## Control of the pressure to set the lattice parameter c of RuP2 (Pnnm)

The target is a lattice parameter c of 2.8312 Å ± 0.0040 Å for RuP2 (Pnnm). The pressure is varied and each setting is evaluated with PBEsol in ABINIT. Calculations are available only at the following settings: 0, 4, 8 and 12 GPa.

The search starts at 0 GPa, giving 2.8647 Å. The current value is too high. Since pressure usually shortens the lattice parameters, the next run uses 8 GPa and gives 2.8174 Å.

Taking the last two results as linear gives about 5.7 GPa for the target. The nearest available setting is 4 GPa, with 2.8397 Å. No available setting reproduces 2.8312 Å within the tolerance. The results for 4 GPa and 8 GPa, which are neighbours, lie on either side of it. Of the two, 4 GPa is closer, at 2.8397 Å. A linear estimate between them gives about 5.5 GPa.